## Selecting a crystal by formation energy among crystals of space group Imm2 that contain bismuth

Of 12 crystals of space group Imm2 that contain bismuth, one with a formation energy of -0.2618 eV/atom, within 0.0600 eV/atom, is sought. Each candidate is calculated in turn with PBE in VASP 6.6.1. Values of mean nearest-neighbour distance from earlier calculations are as follows.

```
candidate	mean nearest-neighbour distance (Å)
GeBi2Te3S	2.78
LaAl2BiO6	2.02
Al4In4Bi3As5	2.61
GeBi2Te2S2	2.68
GeBi2Te2Se2	2.79
Na2Bi2SeO3	2.38
ScSn2BiO6	2.09
BiSbTe2Se	3.07
BaMnPbBi	3.13
Al4In4BiAs7	2.56
Sn2Pb4Bi2O13	2.17
Na2Bi2Te3Se	3.07
```

Earlier results for crystals of space group Imm2 that contain bismuth show that those with a larger mean nearest-neighbour distance mostly have a higher formation energy. This guides the choice among the candidates.

Run 1, Al4In4Bi3As5: -0.1499 eV/atom. The result exceeds the target. Next: Al4In4BiAs7, whose mean nearest-neighbour distance is smaller (2.56 Å). Result: -0.2726 eV/atom. This meets the target of -0.2618 eV/atom, so the search ends with this crystal.